The question is which biaxial strain in the (001) plane gives PbS2O5 (P2_1/c) a volume per atom of 14.9 Å³, within 0.1 Å³. It is answered by calculations with PBEsol, carried out in VASP 6.6.1. Calculations are available only at the following settings: 0, +1, +2 and +3 %.

The search begins at 0 %, which gives 14.7 Å³.

The next run uses +2 % and gives 15.3 Å³. This choice follows from the value so far being too low, since stretching a crystal usually gives it more volume.

On a straight line through the two latest runs, the target falls at about +0.7 %. At +1 %, the nearest setting, the value is 14.9 Å³.

As this falls within the tolerance, the search is complete.

Below, the runs set out above are listed in full, in the order in which they were made.

| strain (%) | volume per atom (Å³) |
|---|---|
| 0 | 14.7 |
| 2 | 15.3 |
| 1 | 14.9 |